# Matching a wanted band gap across crystals that contain scandium

The task: find one of 11 crystals that contain scandium whose band gap is 4.840 eV, within 0.200 eV. We calculate candidates one by one with AM05 in ABINIT 10.8.3. PBEsol provides the relaxed structures. The calculations here start from them.

Each candidate comes with a known mean atomic mass, listed below.

```
candidate    structure  mean atomic mass (u)
ScGaCu2O4        P-3m1                  38.2
Sc2ZrAs2Se2       Pmmm                  69.8
YSc4InN6            Cm                  39.0
Sc2ZrAs2SeS       Pmmm                  63.1
KScTi2O6        P4/mmm                  27.6
Sc3GaO6             R3                  30.1
Sc2GaN3         I4/mmm                  33.6
ScInO3             R-3                  41.6
Sc2GaInO6          R-3                  37.0
YScSi2O7            C2                  27.5
ScGaO3             R-3                  32.5
```

Earlier results for crystals that contain scandium show that those with a higher mean atomic mass mostly have a smaller band gap. We use this to guide the choice. Candidate one is Sc3GaO6. The calculation gives 4.313 eV. Too low. YScSi2O7 has a lower mean atomic mass, 27.5 u. Its result is 4.777 eV. This is within the tolerance of the target, and the search stops after two runs.